Screening crystals of space group Cm for a chosen value of effective electron mass

We search 12 crystals of space group Cm for an effective electron mass of 0.366 mₑ, within 0.010 mₑ, calculating one candidate at a time with r2SCAN in GPAW.

The following table gives the minimum direct gap of every candidate, as found in earlier calculations.

```
candidate,minimum direct gap (eV)
Ga5InAs3P3,1.11
Cd5Te3Se2,0.95
Al3In2SbAs4,0.78
Mg4TeSeS2,2.61
NaLiY2Te4,1.39
CdSnO3,0.77
Al3Ga3SbAs5,0.96
Al3Ga4As7,1.63
Al4In2Sb3As3,0.78
AlGa2SbAs2,1.05
Al2GaIn2Sb5,0.77
Si5SnC6,2.94
```

To decide which candidate to try, we rely on earlier results for crystals of space group Cm, in which those with a larger minimum direct gap mostly also have a larger effective electron mass.

Beginning with Al4In2Sb3As3, we find an effective electron mass of 0.096 mₑ. The value is too low. A larger minimum direct gap should help, so we take Mg4TeSeS2, whose minimum direct gap is 2.61 eV, and obtain 0.266 mₑ. That is too low, so the next candidate should have a larger minimum direct gap: Si5SnC6, with 2.94 eV, which gives 0.371 mₑ. This crystal satisfies the target of 0.366 mₑ, which ends the search.